For WN (WC type), the biaxial strain in the (0001) plane giving a Fermi velocity of 7.532 ×10⁵ m/s, within 0.030 ×10⁵ m/s, is located through r2SCAN calculations in VASP. Runs are possible only at -3, -1.5, 0, +1.5 and +3 %.

A first calculation at −3 % yields 7.652 ×10⁵ m/s. The first run already used a setting at the end of the range, and its value came out too high. That leaves only the settings on one side of it, so the next run uses −1.5 %. It gives 7.530 ×10⁵ m/s. That meets the target within the tolerance. The search stops here after two runs. An interpolation between runs puts the exact value of 7.532 ×10⁵ m/s near −1.52 %.